Which of 12 crystals that contain copper has a Debye temperature of 274 K, within 9 K? To answer this, the Debye temperature is calculated for one candidate at a time with LDA in the unnamed plane-wave code. The table below gives the known mean atomic mass of each candidate.

```
candidate	mean atomic mass (u)
Cu3Au4PdSn4 (C2/m)	129.98
InNiCuPd (Pmmm)	85.87
CuGeAs (half-Heusler)	70.37
Al2CoCu (Cmmm)	44.11
Cu2BrCl (R-3m)	60.61
LiNiCu2 (P4/mmm)	48.18
NaTaNbCuO6 (R3)	45.64
TaCu (WC type)	122.25
V4FeCuO12 (P-1)	28.62
NiCuPdSb (Pmmm)	87.60
Ga3InCu4O8 (C2/m)	44.14
NiCu2Hg (P4/mmm)	96.59
```

Among crystals that contain copper, a higher mean atomic mass has mostly gone with a lower Debye temperature in earlier results, and the choice of candidates is guided by this.

The first calculation, for Al2CoCu, yields 528 K.

Since the result exceeds the target, Cu3Au4PdSn4 is chosen next for its higher mean atomic mass of 129.98 u. Its value is 218 K.

A linear estimate from the last two results places the target at a mean atomic mass of about 114.47 u. The nearest remaining candidate is TaCu, at 122.25 u, which yields 268 K.

TaCu meets the target with 268 K.